The question is which strain along [0001] under uniaxial stress brings the band gap of Se (P3_121) to 0.257 eV, within 0.020 eV. Each run uses WC in FLEUR MaX-R8.1. The geometries come from an earlier relaxation with PBE+D3(BJ). The search is limited to runs at -1, 0, +1 and +2 %.

At 0 %, the result is 0.376 eV. This is above the target. To find the direction, a second run follows at +2 %, giving 0.158 eV. A linear estimate from the last two runs puts the target near +1.1 %. The closest setting, +1 %, yields 0.265 eV. The result lies within tolerance, and the search is complete after three runs.